For ZnSiN2 (P3m1), the thickness of a film with (11-20) faces was sought at which the ionisation energy equals 5.181 eV to within 0.020 eV, using Quantum ESPRESSO with PBEsol. Calculations are available only at 4.6, 6.1, 7.6 and 9.1 Å.

The first run, at 4.6 Å, gave 5.620 eV. A value that was too high was obtained with the first run, which used an extreme setting. Settings on one side only are left to be tried. 6.1 Å was run next and yielded 5.437 eV. The change was in the right direction but insufficient, and 9.1 Å was therefore tried next, yielding 5.185 eV. With this result inside the tolerance, the search was concluded after three runs.

The following table collects every run described in this section, ordered as they were made.

| thickness (Å) | ionisation energy (eV) |
|---|---|
| 4.6 | 5.620 |
| 6.1 | 5.437 |
| 9.1 | 5.185 |